For NbP (I4_1md), the uniaxial stress should reach 4.25 GPa, within 0.40 GPa. The strain along [001] under uniaxial stress needed is found with PBEsol in GPAW. The choice is limited to -2, -1, +1 and +2 %, since runs are possible only there.

The search starts at -1 %, which gives -2.44 GPa.

The value so far is too low. Since more stretching needs more tensile stress, the next setting is +2 %, which gives 4.00 GPa. That lies close enough to the target of 4.25 GPa, and the search stops here.